I search for the biaxial strain in the (100) plane at which the minimum direct gap of Si2N2O (Cmc2_1) comes to 5.04 eV, accepting a deviation of 0.02 eV. Each run is an r2SCAN calculation in Quantum ESPRESSO 7.5. Before these calculations, I relaxed the crystal structures with PBEsol. Runs are only possible at 0, +1, +2 and +3 %.

A first run at 0 % yields 5.45 eV. Starting from the extreme setting gave a value that is too high, so I move inward to +1 %. The result is 5.32 eV.

I draw a straight line through the last two results. It meets the target near +3.2 %, so I run at +3 %, the closest setting, and get 5.04 eV. The result lies within the tolerance, and I end the search.

The following table gathers the runs in sequence, from the first to the last.

| strain (%) | minimum direct gap (eV) |
|---|---|
| 0 | 5.45 |
| 1 | 5.32 |
| 3 | 5.04 |